**A wanted electron affinity sought among films with (010) faces that contain sulfur**

The search concerns 12 films with (010) faces that contain sulfur, of which one with an electron affinity of 3.4 eV (within 0.1 eV) is wanted. Each electron affinity is calculated separately with LDA in SIESTA 5.4.2. The crystal structures had been relaxed beforehand with PBEsol.

For each candidate, the band gap from earlier calculations is shown in the table.

| candidate | crystal structure | film | band gap (eV) |
|---|---|---|---|
| Cu2SnS3(010) | Cc | 11.4 Å | 0.2 |
| Pb5SeS4(010) | Immm | 11.9 Å | 1.1 |
| Mg2SeS(010) | Pmmn | 5.3 Å | 2.4 |
| Ge2TeS(010) | Cm | 6.0 Å | 0.6 |
| ZnCd3Se2S2(010) | Cm | 4.1 Å | 2.6 |
| Na2SO4(010) | Fddd | 12.2 Å | 4.3 |
| Li2ScBiS4(010) | C2/m | 9.4 Å | 1.1 |
| NaLiS2(010) | C2/m | 4.6 Å | 1.8 |
| AgBi2S3Cl(010) | P2_1/m | 9.9 Å | 1.1 |
| Ge3TeSeS(010) | Cm | 4.0 Å | 0.8 |
| Zn2SeS(010) | Cm | 5.8 Å | 2.8 |
| Hg4TeSeS2(010) | Cm | 10.8 Å | 0.7 |

Earlier results for films with (010) faces that contain sulfur show that a larger band gap mostly goes with a smaller electron affinity. This is used to guide the choice.

The search starts with Na2SO4(010), giving 2.2 eV.

As the value is too low, Mg2SeS(010) is calculated next, its band gap being smaller at 2.4 eV. The result is 3.1 eV.

Linear estimation from the last two results gives a band gap of about 1.8 eV. The nearest remaining candidate, NaLiS2(010) (1.8 eV), is calculated and gives 3.5 eV.

This crystal is therefore the one sought, and the search is ended.